Among 12 crystals that contain indium I want to find one with a band gap of 1.070 eV, within 0.100 eV. The band gap is computed with HSE03 in VASP for one candidate after another. I should add that the structures themselves were relaxed earlier with LDA, not with the method used for these values.

For every candidate the mean atomic mass is known in advance, as the following table shows.

| candidate | structure | mean atomic mass (u) |
|---|---|---|
| ScInN2 | P3m1 | 47 |
| In2O | Pn-3m | 82 |
| Al4GaIn3As8 | Amm2 | 70 |
| Al3GaIn2N6 | P3m1 | 39 |
| Ga5In3As8 | Amm2 | 81 |
| Sc8AlInN10 | P2/m | 32 |
| In3AsPN | P3m1 | 77 |
| Y3In5N8 | Cmm2 | 60 |
| Sc4InN5 | R-3m | 36 |
| AlGa4In3As8 | Pm | 78 |
| Al3Ga2In3As8 | Pm | 73 |
| Al3In3Sb5N | P3m1 | 87 |

Earlier results tell me that, for crystals that contain indium, the band gap mostly goes down when the mean atomic mass goes up. This guides which candidate I try next.

1. To begin, I calculate Al3Ga2In3As8 and obtain a band gap of 1.451 eV.
2. That is too high, so I turn to a crystal with a higher mean atomic mass: Ga5In3As8, at 81 u. It gives 0.858 eV.
3. A straight line through the last two results puts the target at a mean atomic mass of about 78 u. Of the crystals left, AlGa4In3As8 comes nearest, at 78 u, and it gives 1.065 eV.

This is close enough to the target of 1.070 eV, so I stop here with this crystal after three runs.